# How the strain along the line at right angles to a shortest lattice vector under uniaxial stress sets the electron affinity of CdBr2 (single layer)

For CdBr2 (single layer), we look for the strain along the line at right angles to a shortest lattice vector under uniaxial stress that brings the electron affinity to 3.667 eV, allowing a tolerance of 0.004 eV. Each run is an r2SCAN calculation in VASP 6.6.1. The settings open to us are limited to -1, 0, +1 and +2 %, so only these can be considered.

Our starting point is 0 %. There the result is 3.691 eV. The result exceeds the target, and we do not yet know which way to go. So we try +2 %, where the value is 3.748 eV.

If we draw a straight line through the last two results, it meets the target near -0.8 %. We therefore run at -1 %, the closest available setting, and obtain 3.665 eV. That lies close enough to the target of 3.667 eV, and the search is complete after three runs.